**Setting the lattice parameter a of GaIn5Se6 (single layer) by varying the share of Se replaced by Te**

Calculations with PET-OMat-S in UPET 0.3.1 are used to find the share of Se replaced by Te at which the lattice parameter a of GaIn5Se6 (single layer) equals 4.260 Å within 0.020 Å. The available settings are 0, 33.3, 66.7, 83.3 and 100 %. No other setting can be run.

A first run at 33.3 % yields 4.151 Å. Too low, but the direction is not yet clear from a single run. A second run at 66.7 % gives 4.260 Å. This is within the tolerance. The search is complete after two runs.